We search for the pressure that brings the lattice parameter a of HfTaSnS6 (P3m1) to 3.486 Å, with a tolerance of 0.003 Å. Each run uses PBE+D3(BJ) in GPAW 26.7.0. The choice of settings is limited to 0, 1, 2, 3 and 4 GPa.

We start at 2 GPa and obtain 3.507 Å. The value so far is too high. Since pressure usually shortens the lattice parameters, the next run uses 3 GPa. It gives 3.494 Å.

A straight line through the last two runs reaches the target at about 3.6 GPa. The nearest available setting is 4 GPa, which gives 3.481 Å. The target of 3.486 Å falls between the results for 3 GPa and 4 GPa. These are neighbouring settings, and no setting between them is available. Neither result is close enough. The nearest is 4 GPa, with 3.481 Å, and a straight line between the two results reaches the target at roughly 3.6 GPa.